Among 8 films that contain platinum, one is sought whose net spin moment per atom is 1.23 μB, within 0.06 μB. Each candidate is calculated in turn, using PBE in FLEUR MaX-R8.1.

Earlier calculations give the density of states near the Fermi level for every candidate. They are listed below.

```
candidate,crystal structure,film,DOS within 0.2 eV of the Fermi level (states/eV per atom)
FeNi6Pt(111),–,"8 Å, Fe at the surface",1.35
CoNi3PtRu(100),–,"13 Å, Ru at the surface",1.39
AlNi6Pt(111),–,"8 Å, Al at the surface",1.42
Fe3CoPt(0001),–,"8 Å, Pt at the surface",0.85
Fe3Pt(111),Cu3Au type,6.5 Å,1.29
CoPt(110),P4/mmm,7.6 Å,1.50
AlCo2Pt(110),–,"8 Å, Pt at the surface",1.22
Ni2Pt3(111),–,"12 Å, Ni at the surface",1.93
```

Earlier results for films that contain platinum show that those with a higher density of states near the Fermi level mostly have a smaller net spin moment per atom. This guides the choice.

1. The search starts with Fe3Pt(111). It gives 2.28 μB.
2. This is too high. So the next candidate should have a higher density of states near the Fermi level. It is Ni2Pt3(111), with a density of states near the Fermi level of 1.93 states/eV per atom. It gives 0.49 μB.
3. Since this is too low, CoPt(110) is chosen next. Its density of states near the Fermi level, 1.50 states/eV per atom, is lower. It gives 1.20 μB.

That matches the target. No further crystal needs to be checked.